Among 14 crystals of three elements, we look for a band gap of 5.7 eV within 0.2 eV, computing each candidate with RPBE+D3 in PySCF 2.15.1. We take the crystal structures as relaxed with PBEsol and do not relax them again.

For each candidate we already know the mean atomic mass, given below:

```
candidate  structure  mean atomic mass (u)
Li4SiO4         Cmcm                  13.3
Ga2AsP         P-4m2                  61.3
InAlN2          P3m1                  42.5
InAlSb2          R3m                  96.3
Al4AsP3           Cm                  34.5
InAlSb2        F-43m                  96.3
AlBN2          P-4m2                  16.5
Sr3SbCl3       Pm-3m                  70.1
Li4GeO4         Cmcm                  18.3
In4AsP3           Cm                  78.4
Al2AsP         P-4m2                  40.0
Ga2CS            R3m                  45.9
InAlSb2        P-4m2                  96.3
Sr3AsCl3       Pm-3m                  63.4
```

Among crystals of three elements, a higher mean atomic mass has mostly gone together with a smaller band gap in earlier results, and the search makes use of this.

The search opens with Ga2AsP. Its band gap is 1.2 eV.

Too low. Next comes Li4SiO4, with a lower mean atomic mass of 13.3 u. We obtain 5.6 eV.

With its value inside the tolerance around the target of 5.7 eV, this crystal completes the search after two runs.